Which of 13 crystals that contain magnesium has a formation energy of -0.8485 eV/atom, within 0.0700 eV/atom? The formation energy is calculated for one candidate at a time. The calculations use vdW-DF-cx in SIESTA.

The volume per atom of every candidate is known from earlier calculations. Here they are.

| candidate | volume per atom (Å³) |
|---|---|
| Mg2Zn3Te4Se (R3m) | 29.067 |
| Mg2ZnCdTe4 (Cm) | 33.346 |
| Ca2MgSe3 (Cc) | 32.199 |
| Mg2Zn3O5 (I-4m2) | 12.122 |
| MgZnTeSe (R3m) | 27.625 |
| MgSe (wurtzite) | 27.049 |
| Mg2Cd3Te4Se (R3m) | 32.740 |
| MgCdSe2 (R-3m) | 21.928 |
| Mg2Hg3Te4Se (R3m) | 32.676 |
| Mg2ZnHgTe4 (Cm) | 33.240 |
| MgIn3 (Cu3Au type) | 24.581 |
| MgZn4Se2S3 (R3m) | 22.059 |
| MgZnO2 (Cm) | 12.049 |

Among crystals that contain magnesium, a larger volume per atom mostly goes with a higher formation energy. Earlier results show this. We use it to pick the next candidate.

1. Start with MgIn3. The calculation gives -0.0544 eV/atom.
2. That is too high. So the next crystal should have a smaller volume per atom. The choice is Mg2Zn3O5, with a volume per atom of 12.122 Å³. It gives -2.1528 eV/atom.
3. A straight line through the last two results puts the target at a volume per atom of about 19.866 Å³. Among the crystals left, MgCdSe2 comes nearest, at 21.928 Å³. It gives -0.9350 eV/atom.
4. Draw a straight line through the last two results. It reaches the target near a volume per atom of 22.625 Å³. The closest remaining candidate is MgZn4Se2S3, with 22.059 Å³. Its result is -0.8703 eV/atom.

This is the crystal we were looking for.